**A screen of crystals of space group Pm by minimum direct gap**

To find a crystal with a minimum direct gap of 1.33 eV, within 0.08 eV, candidates from a set of 10 crystals of space group Pm are calculated one by one. The calculations use PBE in VASP 6.6.1. The table below lists the mean nearest-neighbour distance of each candidate, taken from earlier calculations.

| candidate | mean nearest-neighbour distance (Å) |
|---|---|
| Y3Sc2In3N8 | 2.17 |
| Mg2ZnCdS4 | 2.42 |
| Na2BiH2I | 2.32 |
| Ca2ZnCdO4 | 2.12 |
| TaNbO5 | 1.93 |
| ZnCdTeSe | 2.60 |
| KNaH2Se2 | 1.99 |
| Sc3AlN4 | 2.04 |
| Al7BN8 | 1.81 |
| ScGa3In4N8 | 2.04 |

Among crystals of space group Pm, earlier results suggest that the minimum direct gap mostly falls as the mean nearest-neighbour distance rises. The search uses this to choose the next candidate. The search begins with TaNbO5, which gives 2.44 eV. To bring the result down, the search picks a crystal with a larger mean nearest-neighbour distance: Ca2ZnCdO4 (2.12 Å). It gives 1.62 eV. Drawing a straight line through the last two points gives a mean nearest-neighbour distance of roughly 2.19 Å for the target, and the nearest remaining candidate, Y3Sc2In3N8 (2.17 Å), yields 1.37 eV. With this result the search is complete. It took three runs in total.